### Strain along [001] under uniaxial stress required for a given volume per atom of Sc2InN3 (C2/m)

The aim is to find the strain along [001] under uniaxial stress at which the volume per atom of Sc2InN3 (C2/m) reaches 11.62 Å³, within 0.01 Å³. This is determined by calculations with PBEsol in VASP. Calculations are available only at -1.5, -0.75, 0, +0.75 and +1.5 %.

Starting at 0 % gave 11.67 Å³. As the result is too high and stretching a crystal usually gives it more volume, the search was moved accordingly. With -0.75 %, 11.62 Å³ was obtained. With this result inside the tolerance, the search was concluded after two runs.